At which share of Si replaced by C does the volume per atom of Si (diamond) reach 7.80 Å³, within 0.50 Å³? We answer this with PET-OMat-S calculations in UPET 0.3.1. Keep in mind that runs are possible only at 0, 37.5, 62.5, 75 and 100 %.

We start at 0 % and obtain 20.42 Å³. With the first run at one end of the range giving too high a value, the search can only continue toward the other end. The next step is 37.5 %, which yields 12.71 Å³. A linear estimate from the last two runs puts the target near 61 %. We run at 62.5 %, the closest available setting, and get 9.27 Å³. Fitting a straight line through the last two results gives about 73 %. The next run is at 75 %, as close as we can get, and it gives 8.10 Å³. With this, we are within the tolerance of the target, and no further runs are needed.